Calculations with WC in SIESTA tell us at which biaxial strain in the (001) plane the strain normal to the plane of NiSi2 (fluorite) equals -2.0 % within 0.2 %. Only the settings -1.5, -0.75, +0.75 and +1.5 % are available for a run, and the search stays within them.

The search begins at -1.5 %, which gives 2.1 %. At this point the value is too high. The next run uses +0.75 %, because a crystal that is stretched in a plane usually gets thinner across it, and it gives -1.0 %. A straight line through the last two runs reaches the target at about +1.48 %. The nearest available setting is +1.5 %, and it gives -2.0 %. The search ends here, since the result matches -2.0 % within the tolerance.